**Finding the pressure at which SrRuO3 (cubic perovskite) reaches a target density of states near the Fermi level**

The question here is at which pressure the density of states near the Fermi level of SrRuO3 (cubic perovskite) reaches 0.446 states/eV per atom, within 0.004 states/eV per atom, and we answer it with PW91 calculations in SIESTA 5.4.2. Before any of this, the structures had been relaxed with a different method, PBE. Keep in mind, though, that runs are possible at 0, 3, 6 and 12 GPa and nowhere in between.

Beginning at 3 GPa, the result is 0.471 states/eV per atom. That's above the target. Since one run can't tell us the direction, we add a run at 6 GPa, which gives 0.493 states/eV per atom. From the last two runs, a straight line suggests about −0.4 GPa. So 0 GPa is next, being the nearest we have, and it comes out at 0.448 states/eV per atom. That is within the tolerance of the target, so the search stops here.

The following table lists each of these runs, from the first one to the last.

| pressure (GPa) | DOS within 0.2 eV of the Fermi level (states/eV per atom) |
|---|---|
| 3 | 0.471 |
| 6 | 0.493 |
| 0 | 0.448 |